The search seeks, among 10 crystals that contain copper, one with a Debye temperature of 131.4 K to within 10.0 K, calculating each candidate in turn with SevenNet-l3i5 in SevenNet.

Each candidate's mean atomic mass, known in advance, is given below.

\begin{tabular}{lrr}
\hline
candidate & structure & mean atomic mass (u) \\
\hline
AlGaCu2O4 & P2/m & 36.0 \\
Cu5PdSn2 & Pmm2 & 82.7 \\
Cd2Cu2SeS3 & Cm & 65.9 \\
NiCu2Ir & P4mm & 94.5 \\
TiCu & CsCl type & 55.7 \\
CuBiO3 & R-3c & 64.1 \\
ZnCuO2 & P-4m2 & 40.2 \\
ZnCu2SiO4 & P-3m1 & 35.6 \\
In3CuAu2 & P-3m1 & 133.7 \\
AlGaCu2O4 & P2/c & 36.0 \\
\hline
\end{tabular}

In earlier results for crystals that contain copper, those with a higher mean atomic mass mostly showed a lower Debye temperature. Candidates are chosen with this in mind.

The first calculation, of NiCu2Ir, yields 305.9 K. To lower the result, In3CuAu2, with a higher mean atomic mass of 133.7 u, is calculated next: 128.8 K. It is thus the crystal sought, found after two runs.